This page records a search among 9 films with (110) faces that contain tellurium for an electron affinity of 2.676 eV (tolerance 0.080 eV). Each candidate was calculated individually with PBE as implemented in Quantum ESPRESSO. Before these calculations, all structures were relaxed with PBEsol.

The following table lists the band gap of each candidate, taken from earlier calculations.

```
candidate,crystal structure,film,band gap (eV)
Pb5Te2Se3(110),C2/m,8.3 Å,0.939
CdTe(110),zinc blende,13.8 Å,1.286
Pb5TeSe4(110),C2/m,8.2 Å,0.985
Zr3Sn3Te2S10(110),–,"8 Å, Te at the surface",0.312
Cd5Te2S3(110),–,"10 Å, Te at the surface",0.928
BaTe(110),rock salt,19.7 Å,1.248
InTe(110),C2/m,8.3 Å,0.431
Na2Te(110),antifluorite,10.2 Å,2.135
SrTe(110),rock salt,18.7 Å,1.444
```

The selection is guided by earlier results for films with (110) faces that contain tellurium: in these, a larger band gap mostly goes with a smaller electron affinity.

A first calculation on Pb5Te2Se3(110) yields 3.709 eV. The next candidate is SrTe(110), selected for its larger band gap of 1.444 eV, since the previous value was too high. Its result is 2.700 eV. This crystal meets the target within the tolerance and is the one sought.